The target was a lattice parameter c of 4.8843 Å, within 0.0050 Å, for HfW3O8 (C2/m), to be reached by choosing the share of W replaced by Ta. The calculations were done with optB88-vdW in SIESTA. The settings open to the runs were limited to 0, 33.3, 66.7 and 100 %.

The starting point was 0 %, where the value came out as 4.9809 Å. Starting from an extreme setting gave a value that was too high. With every remaining setting on one side, 66.7 % was tried next, and the result was 4.8948 Å. Still short of the target, the search went further in the same direction, to 100 %. The value there was 4.8828 Å. The result matched the target of 4.8843 Å within the tolerance, and no further runs were made.